### Dependence of the density of states near the Fermi level of PdPtIr2Si4 (Pm) on share of Si replaced by In

A series of PBE calculations with CP2K was used to identify the share of Si replaced by In at which the density of states near the Fermi level of PdPtIr2Si4 (Pm) comes to 0.180 states/eV per atom, within 0.002 states/eV per atom. The structures entering these calculations had been optimized with PBEsol. Calculations are available only at the following settings: 0, 6.25, 12.5 and 25 %.

At 25 %, the calculation gives 0.273 states/eV per atom.

A value above the target at the limiting setting restricted the search to the settings on the opposite side. Accordingly, 6.25 % was chosen for the second run, and it gave 0.176 states/eV per atom.

Because the target lies between the values at 6.25 % and 25 %, an intermediate setting, 12.5 %, was tried. It gives 0.181 states/eV per atom.

This agrees with the target of 0.180 states/eV per atom within the tolerance, and the search ends after three runs.

Interpolation between the calculated points places the exact value of 0.180 states/eV per atom near 11.25 %.